Target for this search: a minimum direct gap of 4.81 eV, within 0.10 eV, among 9 films with (010) faces. The candidates are calculated one by one with r2SCAN in the unnamed plane-wave code.

Earlier calculations provide the mean nearest-neighbour distance for every candidate, as given in the following table.

| candidate | crystal structure | film | mean nearest-neighbour distance (Å) |
|---|---|---|---|
| Si2CN4(010) | P2_1/m | 5.5 Å | 1.481 |
| TaInO4(010) | P2/c | 11.6 Å | 1.948 |
| SnPb4Te2S3(010) | I4mm | 9.3 Å | 2.857 |
| RuAs2(010) | Pnnm | 15.4 Å | 2.428 |
| Mg2CdSeS2(010) | Cmc2_1 | 3.6 Å | 2.400 |
| Mg3Zn2O5(010) | Immm | 4.3 Å | 2.101 |
| Sc4AlGaN6(010) | C2/m | 9.2 Å | 2.053 |
| MgWO4(010) | P2/c | 17.3 Å | 1.861 |
| KCSN(010) | Pbcm | 6.6 Å | 1.687 |

Previous results for films with (010) faces point to an opposing tendency, namely that a larger mean nearest-neighbour distance mostly accompanies a smaller minimum direct gap. This informs the choice. First, MgWO4(010) was calculated, giving 3.94 eV. The value lies below the target. The next calculation was for KCSN(010), which has a smaller mean nearest-neighbour distance (1.687 Å), and the result was 4.87 eV. This identifies the crystal in question, and no further candidates were examined.